The task is to find the strain along [11-20] under uniaxial stress at which GaP (wurtzite) has a minimum direct gap of 1.57 eV, to within 0.01 eV. Calculations with r2SCAN+D4, performed in VASP, provide the answer. Each run must use one of the following settings: 0, +0.8, +1.6 and +2.4 %.

At 0 %, the calculation yields 1.76 eV. An initial value above the target, obtained at the limit of the range, left settings on only one side to try. Next was +1.6 %: 1.58 eV. The result falls within the tolerance, and the search stops after two runs.